We look for a crystal with a minimum direct gap of 1.16 eV, within 0.10 eV. There are 9 crystals of space group P2_1/c to choose from. Each candidate is calculated on its own, with WC in Quantum ESPRESSO 7.5. Structure relaxation was a separate step. It used another method, PBEsol.

The table below lists the known mean atomic mass of each candidate.

<table>
<tr><th>candidate</th><th>mean atomic mass (u)</th></tr>
<tr><td>RuSbS</td><td>84.96</td></tr>
<tr><td>WO3</td><td>57.96</td></tr>
<tr><td>RbAuBr4</td><td>100.34</td></tr>
<tr><td>Sc2ZnSiO6</td><td>27.94</td></tr>
<tr><td>ZrHfO4</td><td>55.62</td></tr>
<tr><td>HfSnO4</td><td>60.20</td></tr>
<tr><td>RbTlBr4</td><td>101.58</td></tr>
<tr><td>HfO2</td><td>70.16</td></tr>
<tr><td>TiO2</td><td>26.62</td></tr>
</table>

This rule holds for crystals of space group P2_1/c in earlier results: if the mean atomic mass is higher, the minimum direct gap is mostly smaller. It guides the search. First we calculate Sc2ZnSiO6. Its minimum direct gap is 4.34 eV. The result is too high, so we go to a higher mean atomic mass. The next candidate is RbAuBr4 (mean atomic mass 100.34 u). We get 1.54 eV. Too high. We move to a higher mean atomic mass and choose RbTlBr4, whose mean atomic mass is 101.58 u. The result is 1.10 eV. This is the crystal we were looking for.